The target is a shortest interatomic distance of 2.300 Å (within 0.001 Å) for PtS (P4_2/mmc). Calculations with PBEsol in the unnamed plane-wave code locate the required uniaxial strain along z. Runs are available at -3, -2.4, -1.8, -1.2, -0.6 and 0 % and at no intermediate values.

Starting from 0 %, the result is 2.306 Å.

Because stretching a crystal usually moves its atoms apart, a result that is too high points to −0.6 % as the next setting. This run gives 2.300 Å.

After two runs, −0.6 % is found to give 2.300 Å, which meets the target of 2.300 Å.